The aim is to find, among 10 crystals that contain phosphorus, a crystal whose formation energy is -0.3894 eV/atom to within 0.0200 eV/atom. Candidates are calculated one after another using SevenNet-l3i5 in SevenNet.

The table below lists the volume per atom of each candidate, taken from previous calculations.

```
candidate      structure  volume per atom (Å³)
HfNbP               Pnma                 17.25
TiAlP2             P-4m2                 21.65
Fe3NiP4               Pm                 11.45
Zn2PI                R3m                 26.38
MgGeP2              R-3m                 17.64
Ga5As2P3             R3m                 21.87
AlGa2InSb2AsP         Cm                 27.14
Ga7As5P2             R3m                 22.82
Al5As2P3             R3m                 21.76
Ga2In2SbP3            Cm                 25.67
```

The selection is guided by a trend seen in earlier results for crystals that contain phosphorus: those with a larger volume per atom tend to have a higher formation energy.

The first result, for AlGa2InSb2AsP, is -0.2471 eV/atom. Since the value exceeds the target, the next candidate has a smaller volume per atom. This is Ga7As5P2 (22.82 Å³), which yields -0.3645 eV/atom. Drawing a straight line through the last two points gives a volume per atom of approximately 21.90 Å³. Among the candidates not yet calculated, Ga5As2P3 (21.87 Å³) is nearest, and it gives -0.3851 eV/atom. Since the value is sufficiently close to the target of -0.3894 eV/atom, this is the crystal that was being looked for. The search required three runs.